The aim is to identify which of 11 crystals that contain hydrogen has a shear modulus of 65.36 GPa, within 2.00 GPa. The shear modulus is calculated for one candidate at a time, using MACE-MPA-0 in MACE 0.3.16. Values of the volume per atom from earlier calculations are available for each candidate and are shown in the table below.

\begin{tabular}{lrr}
\hline
candidate & structure & volume per atom (Å³) \\
\hline
Th2AlH4 & I4/mcm & 13.5 \\
NaH & rock salt & 14.4 \\
CsAsH2O4 & P2\_1 & 17.1 \\
InFeH2O4 & Pm & 9.6 \\
Ba2NaLiPd2H6 & P-3m1 & 15.5 \\
Ca2FeH6 & Fm-3m & 9.4 \\
Ca8Sb4H2O & I4/mmm & 24.4 \\
KH & rock salt & 22.6 \\
BaH2 & Pnma & 18.3 \\
NbH2 & fluorite & 7.9 \\
Zr4H7O & P-43m & 9.6 \\
\hline
\end{tabular}

In earlier results for crystals that contain hydrogen, those with a larger volume per atom have mostly shown a lower shear modulus. The search makes use of this relation when selecting candidates.

Starting with Th2AlH4, the result obtained is 59.68 GPa.

Since the result falls short of the target, the next candidate should have a smaller volume per atom. InFeH2O4, at 9.6 Å³, is selected and yields 66.71 GPa.

This crystal meets the criterion, and no further candidates need to be examined.